For AlAs (zinc blende), the thickness of a film with (110) faces is sought at which the electron affinity equals 3.61 eV within a tolerance of 0.03 eV. The electron affinity is calculated with r2SCAN using GPAW. Calculations are available only at 4, 8, 12.1 and 16.1 Å.

At 12.1 Å, the starting point, the calculation gives 4.23 eV.

The value lies above the target, but with only one point the direction in which to proceed is undetermined. A run at 4 Å gives 3.61 eV.

This is within the tolerance of the target, and the search ends here.